At which share of Sc replaced by Y does the lattice parameter c of ScAlInN3 (P3m1) come to 7.61 Å, within 0.01 Å? I answered this with PBEsol calculations in the unnamed plane-wave code. The available settings are 0, 25, 50, 75 and 100 %. No runs are possible between or beyond these values.

The search began at 100 %, with a result of 7.78 Å. My first run used a setting at one end of the available range, and its value was already too high. That left only the settings on one side, so I ran 50 % next, which gave 7.70 Å. The last step went the right way but not far enough, so I went on to 25 %. It gave 7.65 Å. A linear estimate from the last two runs points to about 5 %. I used 0 %, the closest available setting, and it gave 7.60 Å. Since this lies within the tolerance, no further runs were needed. The search took four runs in total.